Among 12 crystals of space group Imm2, we seek one whose shear modulus equals 31.31 GPa within 1.00 GPa, evaluating the candidates one after another with PBEsol in the unnamed code. Earlier calculations provide the mean nearest-neighbour distance for every candidate, as summarised below.

```
candidate,mean nearest-neighbour distance (Å)
Ga3AsP2,2.3680
TiWO4,1.8721
HfAu7Pt,2.7954
Al5SbAs2P2,2.4439
Al2In3As5,2.5094
Si2GeSnO8,1.8049
Zn3SeS2,2.3370
In5Sb3As2,2.6956
AlGaInP3,2.3977
Ga3As2N,2.1303
Al3AsP2,2.3812
Cu2SiTe3,2.5251
```

Since earlier results for crystals of space group Imm2 show a larger mean nearest-neighbour distance mostly accompanying a lower shear modulus, the search among them relied on this tendency. For the first candidate, Al3AsP2, the calculation gives 43.61 GPa. The value exceeds the target, so the next candidate has a larger mean nearest-neighbour distance. This is Al2In3As5, with 2.5094 Å, and it gives 31.27 GPa. This crystal therefore meets the target of 31.31 GPa, which completes the search after two runs.